At which number of layers does the band gap of ZnCl2 (P4_2/nmc) come to 4.145 eV, within 0.030 eV? This is determined below with vdW-DF-cx in SIESTA. The settings considered here are restricted to 1, 2, 3 and 5 layers.

An initial run is made at 1 layer and results in 4.461 eV. The first calculation used the setting at one end of the range and gave a value above the target. The search was accordingly restricted to the remaining side, where 2 layers yielded 4.153 eV. This lies within the tolerance, and the search was concluded after two runs.